I want to find the share of Hf replaced by Zr at which Hf3Sn3N8 (R-3m) has a lattice parameter a of 6.456 Å, within 0.002 Å. For this, I run PET-OMat-S calculations in UPET 0.3.1. My calculations are restricted to the settings 0, 33.3, 66.7 and 100 %, so I cannot evaluate any value in between.

I begin with a run at 33.3 % and obtain 6.472 Å.

This is too high. With only one run, I cannot tell which way to go, so I try 0 % next. It gives 6.456 Å. That meets the target of 6.456 Å within the tolerance, and the search ends after two runs.